The aim is to find the biaxial strain in the (0001) plane that brings the maximum atomic spin moment of FePt (R-3m) to 2.44 μB, with a tolerance of 0.01 μB. Runs were done with PBEsol in VASP. Calculations can be carried out at -3, -2, -1 and 0 % only.

The initial run was done at 0 % and yields 2.50 μB. A result that is too high at the edge of the range leaves only one direction open. Accordingly, −2 % was chosen next, giving 2.37 μB. The linear estimate based on the last two points is about −0.9 %. Since −1 % is the nearest setting that can be used, it was run next and yields 2.44 μB. That lies within the tolerance, and no further runs were needed.